At which share of Te replaced by S does the lattice parameter a of MgTe (wurtzite) reach 4.302 Å? We allow a tolerance of 0.030 Å and find the answer with PBEsol calculations in VASP 6.6.1. Before we look for an answer, keep in mind that calculations can only be run at a fixed set of settings, namely 0, 25, 50, 75 and 100 %.

To start, we run the calculation at 100 %. It gives 4.026 Å. With 75 %, the next run gives 4.166 Å. We chose this setting because the first run, made at one end of the range, gave a value that was too low, which leaves only the settings on one side. A linear estimate from the last two runs puts the target at about 51 %. The nearest setting we can use is 50 %, which gives 4.314 Å. This is close enough to the target of 4.302 Å, so the search ends after three runs.